At which strain along [010] under uniaxial stress does the uniaxial stress of TiNbV2O8 (P2/m) reach −8.75 GPa, within 0.70 GPa? Calculations with r2SCAN in VASP answer this. Calculations can be run only at the settings -2, -1, +1 and +2 %, so the answer has to be taken from among these values.

The first run, at −1 %, gives −4.98 GPa. Here the value is too high, and more stretching needs more tensile stress. This points to −2 % as the next setting, which yields −8.58 GPa. This meets the target of −8.75 GPa within the tolerance, and no further runs are needed.